The isotopically pure lattice thermal conductivity at 300 K of GaN (wurtzite) depends on the strain along [1-100] under uniaxial stress. The setting at which it reaches 301.64 W/(m K), within 0.80 W/(m K), is located here by calculations with PET-MAD-S 1.6 in UPET. Calculations can be performed only at the following settings: -2.4, -1.2, 0, +1.2 and +2.4 %.

At −1.2 %, the starting point, the result is 303.33 W/(m K). Being too high, this value calls for a second run, since the direction of change cannot be inferred from one result. At +1.2 % the value is 279.56 W/(m K).

With the target between the values found at −1.2 % and +1.2 %, the search continues at 0 %, which gives 301.32 W/(m K). This value lies within the tolerance, so no further runs are needed. Interpolated between the runs, the exact target of 301.64 W/(m K) lies at approximately −0.19 %.